Finding the right biaxial strain in the (0001) plane for the strain normal to the plane of C (R-3m)

In this part we want to find the biaxial strain in the (0001) plane at which the strain normal to the plane of C (R-3m) reaches 0.50 %, within 0.05 %. To answer this we ran calculations with r2SCAN+rVV10 in VASP 6.6.1. Our choice was restricted to the settings we could actually run, which were -2, -1, +1 and +2 %.

At -2 %, the result is -0.49 %. The value from the first run, at the extreme setting, was too low. With only one direction left to go, we moved on to +1 %. This run gave 0.23 %. A linear estimate based on the last two runs gives about +2.1 %. We ran +2 %, as close to that as possible, and obtained 0.47 %. This meets the target of 0.50 % within the tolerance, which ends the search.